**Screening crystals that contain phosphorus by minimum direct gap**

Which of 12 crystals that contain phosphorus has a minimum direct gap of 2.349 eV, within 0.070 eV? The minimum direct gap is calculated one candidate at a time with GLLB-SC in GPAW 26.7.0. Structures were taken from an earlier relaxation with PBEsol.

We already have the mean atomic mass for every candidate, as follows.

```
candidate  structure  mean atomic mass (u)
AlGa3P4        P-43m                  45.0
Al5GaP6         P31m                  32.5
Al4AsP3        P-43m                  34.5
GaInAsP           Pm                  72.6
Al3GaP4        P-43m                  34.3
GaInP2          P3m1                  61.6
InBAsP        Pmn2_1                  57.9
AlIn3AsP3       Aem2                  67.4
RuP4          P2_1/c                  45.0
GaAlP2        Pmn2_1                  39.7
GaBSbP          P3m1                  58.3
Ga3AsP2           Cc                  57.7
```

For crystals that contain phosphorus, a higher mean atomic mass mostly goes with a smaller minimum direct gap. The choice of candidate follows this.

The search begins with GaAlP2. The calculated minimum direct gap is 2.488 eV. The value is above the target, so we pick a higher mean atomic mass. AlGa3P4 has 45.0 u and gives 2.660 eV. Contrary to the rule of thumb, the result for AlGa3P4 moved away from the target. The mean atomic mass is not the only factor here. We go on. To bring the value down, a crystal with a higher mean atomic mass is chosen. This is Ga3AsP2 (57.7 u), which gives 2.294 eV. That is within the tolerance, so this crystal is the one sought. The search took three runs.